**Finding a crystal with a chosen band gap among crystals of space group R-3m**

This search covers 11 crystals of space group R-3m. The goal is a band gap of 3.7 eV, within 0.2 eV. Candidates are calculated one at a time with BLYP in VASP 6.6.1. We already have the mean atomic mass of each candidate. The table shows these values.

| candidate | mean atomic mass (u) |
|---|---|
| Al2PN | 25 |
| Hf2AlN | 99 |
| Al4Cu | 34 |
| Nb2AlN | 57 |
| CuPt | 129 |
| Zr3Si3N8 | 34 |
| Zr3Hf3N8 | 66 |
| MgO | 20 |
| MgCN2 | 16 |
| Al4C3 | 21 |
| LiScF4 | 21 |

The choice is guided by earlier results for crystals of space group R-3m. In those, the mean atomic mass and the band gap mostly move in opposite directions. A higher mean atomic mass therefore points to a smaller band gap.

First comes Al4Cu. The calculated band gap is 0.0 eV. This is too low. So we pick a crystal with a lower mean atomic mass: MgCN2, with 16 u. It gives 3.8 eV. This crystal meets the tolerance. The search ends after two runs.